The question is at which share of In replaced by Al the formation energy of GaInP2 (Cm) reaches -0.323 eV/atom, within 0.006 eV/atom. We answer it with r2SCAN calculations in the unnamed code. For this question, only the settings 0, 33.3, 66.7 and 100 % are open to us in the runs.

We begin with 0 %, which yields -0.283 eV/atom. Because the opening run was made at an extreme setting and already gave a value that is too high, the search can only move in one direction. We continue with 66.7 %, which yields -0.362 eV/atom. The last two runs, joined by a straight line, point to roughly 34 %. At 33.3 %, the nearest setting available, the result is -0.321 eV/atom. The target is reached within the tolerance after three runs, and the search is complete.